Aim: a crystal among 11 crystals that contain tellurium with a minimum direct gap of 4.801 eV, within 0.100 eV. Method: HSE06@PBE in GPAW 26.7.0, one candidate at a time. The geometries had been relaxed with r2SCAN before I ran these calculations. I use the known mean atomic mass of each candidate, given in this table:

```
candidate            mean atomic mass (u)
Li2AlInTe4 (I-4)                    83.26
Al2TeS2 (I4_1md)                    49.14
Ca2WTeO8 (I-4)                      43.30
Mg2ZnHgTe3S (Pmm2)                  91.18
ZnBeHgTe3 (Cm)                     109.63
TaAu3Te2S2 (Cmm2)                  136.40
Cs2K3LiTeO2 (P-4m2)                 61.07
Mg2TeSe (R3m)                       63.80
Cd6TeSe3S2 (Pm)                     91.92
ZnTe (P6_3mc)                       96.49
AlTlTe2 (I4/mcm)                   121.64
```

Among crystals that contain tellurium, a higher mean atomic mass has mostly gone with a smaller minimum direct gap in earlier results. I let this guide my choice.

My first calculation is for Al2TeS2. It gives 3.682 eV. With the result below the target, I go to a lower mean atomic mass and calculate Ca2WTeO8 (43.30 u). It gives 4.835 eV. Ca2WTeO8 meets the target of 4.801 eV with 4.835 eV. The search took two runs.